The task is to find the biaxial strain in the (001) plane that brings the in-plane stress of AuO2 (Fmmm) to 2.281 GPa. A deviation of up to 0.500 GPa is accepted. We use rev-vdW-DF2 in VASP. Only the settings -3, -1.5, +1.5 and +3 % are available for runs.

At +3 %, the first run yields 4.755 GPa. The value so far is too high. It is known that more stretching needs more tensile stress. The next run therefore used -1.5 % and gave -2.572 GPa. A straight line through the last two runs reaches the target at about +1.5 %. The nearest available setting is +1.5 %. It gives 2.450 GPa. This meets the target of 2.281 GPa within the tolerance. The search ends after three runs.